### A screen of films that contain yttrium for a chosen surface energy

Here the aim was a surface energy of 0.6 J/m², within 0.1 J/m², among 10 films that contain yttrium. Each candidate was calculated in turn at the MACE-MPA-0 level in MACE 0.3.16.

Below, the candidates are listed together with their mean nearest-neighbour distance, taken from earlier calculations.

```json
[
  {"candidate": "YC2(001)", "crystal structure": "I4/mmm", "film": "15.4 Å", "mean nearest-neighbour distance (Å)": 1.676},
  {"candidate": "YScO3(11-20)", "crystal structure": "P3m1", "film": "7.1 Å", "mean nearest-neighbour distance (Å)": 2.081},
  {"candidate": "YGa3Pt(100)", "crystal structure": "I-4m2", "film": "8.1 Å", "mean nearest-neighbour distance (Å)": 2.662},
  {"candidate": "NaYBi(100)", "crystal structure": "I4/mmm", "film": "9.0 Å", "mean nearest-neighbour distance (Å)": 3.177},
  {"candidate": "Y2Hf2O7(010)", "crystal structure": "C2/m", "film": "4.7 Å", "mean nearest-neighbour distance (Å)": 2.017},
  {"candidate": "YClO(100)", "crystal structure": "P4/nmm", "film": "3.9 Å", "mean nearest-neighbour distance (Å)": 2.362},
  {"candidate": "BaY2NiO5(100)", "crystal structure": "Immm", "film": "3.7 Å", "mean nearest-neighbour distance (Å)": 2.219},
  {"candidate": "YCrO3(100)", "crystal structure": "Pnma", "film": "11.2 Å", "mean nearest-neighbour distance (Å)": 2.033},
  {"candidate": "YRuBi(110)", "crystal structure": "half-Heusler", "film": "7.1 Å", "mean nearest-neighbour distance (Å)": 2.797},
  {"candidate": "CaYAgGe(100)", "crystal structure": "C2/m", "film": "16.6 Å", "mean nearest-neighbour distance (Å)": 2.890}
]
```

For films that contain yttrium, earlier results indicate that the surface energy is mostly lower where the mean nearest-neighbour distance is larger. This served as a guide in the search.

For YGa3Pt(100), the first candidate, the calculated surface energy is 1.1 J/m². Being too high, the value calls for a larger mean nearest-neighbour distance. For NaYBi(100), with 3.177 Å, the result is 0.6 J/m². With this result within the tolerance, the crystal meets the target of 0.6 J/m², and no further candidates were examined.